For La3YO6 (Pm), we seek the share of La replaced by Lu at which the volume per atom equals 12.07 Å³ within 0.10 Å³, using LDA calculations in VASP. For reference, the available settings are 0, 33.3, 66.7 and 100 %, and no others.

We begin at 66.7 %, which gives 13.09 Å³. This is too high. One run does not show which way to go, so a second run is made at 33.3 %. It gives 13.90 Å³.

Since the change went away from the target, the next setting is 100 %, in the other direction. It yields 12.09 Å³. The value is now close enough to 12.07 Å³, and the search ends after three runs.